Tuning of the volume per atom of WO3 (ReO3 type) by biaxial strain in the (111) plane

For WO3 (ReO3 type), the biaxial strain in the (111) plane giving a volume per atom of 13.77 Å³ within 0.02 Å³ is located with PBEsol calculations in Quantum ESPRESSO 7.5. Results can be obtained at -1.6, -0.8, 0, +0.8 and +1.6 % and at no intermediate or additional settings.

The calculation at 0 % yields 13.80 Å³.

It is known that stretching a crystal usually gives it more volume. With the current value too high, −0.8 % was therefore chosen next, and 13.71 Å³ was obtained.

No setting meets the target. The target of 13.77 Å³ lies between the results for the neighbouring settings −0.8 % and 0 %, but neither result is within the tolerance. The closest is 0 %, with 13.80 Å³. A straight-line interpolation between the two reaches the target at about −0.27 %.